This section describes a search among 14 crystals of space group Pm-3m for one whose electronic permittivity equals 4.74, within 0.09. Each candidate is calculated individually with PBE in VASP 6.6.1. Earlier calculations provide the band gap for every candidate, as summarised in the following table.

```
candidate,band gap (eV)
NaLi3Br4,4.591
Li8S3O,3.034
Li8Te3O,1.526
Sr4SeS3,2.424
Na8SO3,1.744
K8SeS3,2.242
Li8Se3O,2.433
Ba3SrS4,2.219
Rb3NaH4,1.528
Na3LiBr4,4.190
Ba3PbF8,5.428
Ca3PbF8,5.080
Zn3CdF8,2.991
Ba3CaF8,6.066
```

The selection of candidates is guided by earlier results for crystals of space group Pm-3m, in which a larger band gap mostly goes with a lower electronic permittivity. The first candidate is Ba3CaF8, whose electronic permittivity comes out as 2.34. Since the result falls short of the target, the next candidate should have a smaller band gap. Ba3SrS4, at 2.219 eV, is selected and yields 4.78. This crystal is therefore the one sought, and the search ends after two runs.